## Finding the thickness of a film with (11-20) faces that sets the mean nearest-neighbour distance of ZrMoN2 (P-6m2)

This search looks for the thickness of a film with (11-20) faces at which the mean nearest-neighbour distance of ZrMoN2 (P-6m2) comes to 2.110 Å, within 0.003 Å. Each run uses PBE in Quantum ESPRESSO 7.5. Only the values 4.5, 6, 7.5 and 9 Å can be sampled in the calculations.

The search begins at 6 Å, which gives 2.070 Å.
The value is too low. With one run, the direction is not yet known. A second run at 4.5 Å gives 2.055 Å.
The value moved away from the target. The next run goes the other way, to 9 Å. It gives 2.117 Å.
The runs at 6 Å and 9 Å lie on either side of the target. The next setting, 7.5 Å, lies between them and gives 2.110 Å.
With 2.110 Å at 7.5 Å, the target of 2.110 Å is met. In total, four runs were made.